Using PET-OMat-S in UPET, we calculate the elastic constant C11 of 12 crystals that contain silver one by one until a value of 91.38 GPa, within 7.00 GPa, is found.

The following table lists the volume per atom of the candidates, taken from earlier calculations.

| candidate | structure | volume per atom (Å³) |
|---|---|---|
| AgPt3B | P6/mmm | 14.91 |
| ZnAg2SiTe4 | I-4 | 30.72 |
| CdCuAgSiSe4 | I-4 | 24.66 |
| CoCu2Ag | P4/mmm | 13.13 |
| Ag3Pt | Cu3Au type | 17.03 |
| CoAg2Sn2 | P-6m2 | 19.32 |
| ZrAg5 | F-43m | 18.83 |
| Ag2F | CdI2 type | 15.46 |
| MnAl2Ag | P4/mmm | 14.82 |
| Al2NiAgSn2 | P-6m2 | 19.81 |
| NiCu2Ag | P-3m1 | 13.13 |
| Ag5Bi | R32 | 20.03 |

Earlier results for crystals that contain silver show that those with a larger volume per atom mostly have a lower elastic constant C11. This guides the choice of candidates.

We start with Al2NiAgSn2, which gives 98.97 GPa.

Since the result exceeds the target, the next candidate has a larger volume per atom. This is Ag5Bi (20.03 Å³), which gives 85.35 GPa.

With a result matching 91.38 GPa, this crystal is the one sought, identified after two runs.